# NbN (NiAs type): the strain along [0001] under uniaxial stress at which a target mean nearest-neighbour distance is reached

For NbN (NiAs type), the strain along [0001] under uniaxial stress is to be found at which the mean nearest-neighbour distance comes to 2.232 Å, with a tolerance of 0.001 Å. The runs are done with optB88-vdW in CP2K. Runs may be carried out at -1, 0, +1 and +2 %, and at no other settings.

A starting run at -1 % yields 2.213 Å. Because stretching a crystal usually moves its atoms apart, a value that is too low indicates on which side the next setting should lie. The setting 0 % was taken and yielded 2.219 Å. About +2.2 % is obtained as a linear estimate from the last two runs. +2 % is the nearest setting available, and 2.232 Å is found there. The target of 2.232 Å is reached within the tolerance. No further settings were tried.